Which of the crystals of four elements has the wanted effective hole mass

Here are 9 crystals of four elements. We want one whose effective hole mass comes to 0.220 mₑ, within 0.030 mₑ. Candidates are calculated one after another with r2SCAN+SOC in the unnamed code. Before these calculations, the structures had already been relaxed with r2SCAN. Previous work has computed the band gap for each candidate. The table collects these values.

```
candidate   structure  band gap (eV)
CuSiAsS           R3m           0.38
CdAg2SiS4       I-42m           1.40
Si14Ge4SnC         P1           0.51
YSc2AlN4          R3m           0.59
Lu2YAlN4          R3m           0.56
YSc2AlN4       I4/mmm           0.75
Cs3K2AgSb2       R-3m           1.37
YSc2GaN4       I4/mmm           0.88
BaTiAg2S4        I222           0.58
```

Past calculations on crystals of four elements point to a trend. A larger band gap mostly comes with a larger effective hole mass. This guides the choice of candidates.

The first candidate is CdAg2SiS4. Its effective hole mass comes out at 0.979 mₑ. This is above the target. A candidate with a smaller band gap should help, and Si14Ge4SnC has one, at 0.51 eV. Its result is 0.219 mₑ. The result falls within the tolerance. This is the crystal the search set out to find.